### Searching crystals of space group I-42m for a target formation energy

Among 12 crystals of space group I-42m, the crystal with a formation energy of −3.14 eV/atom, within 0.07 eV/atom, was searched for by calculating candidates individually with PBEsol in GPAW 26.7.0.

Earlier calculations provide the volume per atom of each candidate. These are collected in the following table.

```
candidate,volume per atom (Å³)
TiZnCu2Se4,21.513
SrCaRu2O6,11.550
ZrZnCu2Se4,22.553
HfZnCu2Se4,22.469
Ga2CdSnAs4,25.364
Zr2HfGeO8,10.796
Cu3AsSe4,21.138
ZnIn2Se4,26.483
Al3InAs4,24.086
ZrTl2NiTe4,28.539
AlCd2CuTe4,30.167
Tl2NiPbTe4,28.128
```

The selection relied on a trend seen in earlier results for crystals of space group I-42m, in which a larger volume per atom usually accompanies a higher formation energy.

The initial candidate was Ga2CdSnAs4, whose formation energy came out at −0.18 eV/atom. To lower the value, a candidate with a smaller volume per atom was selected. Zr2HfGeO8, with 10.796 Å³, gave −3.11 eV/atom. As the value lies within the tolerance, this is the crystal sought, found after two runs.